This report covers a search among 16 crystals that contain potassium for a formation energy of -2.6156 eV/atom within 0.0700 eV/atom. Each candidate is calculated separately with r2SCAN in VASP. Earlier calculations give the following values of volume per atom for the candidates.

<table>
<tr><th>candidate</th><th>volume per atom (Å³)</th></tr>
<tr><td>KLaSn2O6 (Fm-3m)</td><td>13.35</td></tr>
<tr><td>KBiO2 (R-3m)</td><td>17.46</td></tr>
<tr><td>KCoF3 (P4/mmm)</td><td>13.12</td></tr>
<tr><td>CsKCl2 (Cmcm)</td><td>35.86</td></tr>
<tr><td>RbK2BiCl6 (Fm-3m)</td><td>37.98</td></tr>
<tr><td>K2PbPCl (Cmmm)</td><td>33.38</td></tr>
<tr><td>KLi2InF6 (Fm-3m)</td><td>18.12</td></tr>
<tr><td>KNa2TaNb2O9 (Pm)</td><td>12.56</td></tr>
<tr><td>KLaTa2O6 (Fm-3m)</td><td>13.04</td></tr>
<tr><td>KS (P-62m)</td><td>30.52</td></tr>
<tr><td>KHF2 (R-3m)</td><td>16.91</td></tr>
<tr><td>K2PbBr6 (P4/mnc)</td><td>34.13</td></tr>
<tr><td>K3SbSe4 (R3c)</td><td>32.72</td></tr>
<tr><td>K6NbVSe8 (R3)</td><td>31.99</td></tr>
<tr><td>KHf2BiSe6 (P4/mmm)</td><td>27.87</td></tr>
<tr><td>K3NaW2O6 (P-3)</td><td>20.37</td></tr>
</table>

In earlier results for crystals that contain potassium, volumes per atom and formation energies mostly moved in the same direction: a larger volume per atom, a higher formation energy. This trend guides the selection here.

First candidate: K2PbPCl. Calculated formation energy: -0.7854 eV/atom.

The value exceeds the target. Next is KNa2TaNb2O9, which has a smaller volume per atom (12.56 Å³). Result: -2.8337 eV/atom.

Fitting a straight line to the last two results gives a volume per atom near 14.78 Å³. KLaSn2O6, with 13.35 Å³, is closest among those left and returns -2.3198 eV/atom.

This is too high, so a crystal with a smaller volume per atom is next: KLaTa2O6, with 13.04 Å³. It gives -3.0508 eV/atom.

This is too low, so a crystal with a larger volume per atom is next: KCoF3, with 13.12 Å³. It gives -2.5565 eV/atom.

That matches the target of -2.6156 eV/atom, so this crystal is the one sought. The search is complete after five runs.